# Matching a required Debye temperature within a set of crystals of space group Pmn2_1

Calculations with r2SCAN in the unnamed plane-wave code are used to find which of 14 crystals of space group Pmn2_1 has a Debye temperature of 409 K, within 10 K. They are made for one candidate at a time. For each candidate, the volume per atom is already known from previous calculations, and the table below gathers them.

```
candidate  volume per atom (Å³)
NbWC                     13.124
LiAgCl2                  23.224
NbVO4                    12.153
YSc3O6                   11.059
ZnAg2SnS4                22.968
HfTiN                    13.830
FeTeS                    17.273
OsTeSe                   20.897
PdPtSi2                  14.921
RuTeSe                   20.768
NiPtSi2                  13.586
FePI                     18.252
VWC                      11.594
In2AsP                   27.072
```

The choice is guided by what earlier results show for crystals of space group Pmn2_1: a larger volume per atom usually comes with a lower Debye temperature. First we calculate PdPtSi2, which gives 375 K. To bring the value up, we move to a smaller volume per atom and take NiPtSi2, at 13.586 Å³. The calculation gives 414 K. With this, the crystal that matches the target of 409 K has been found.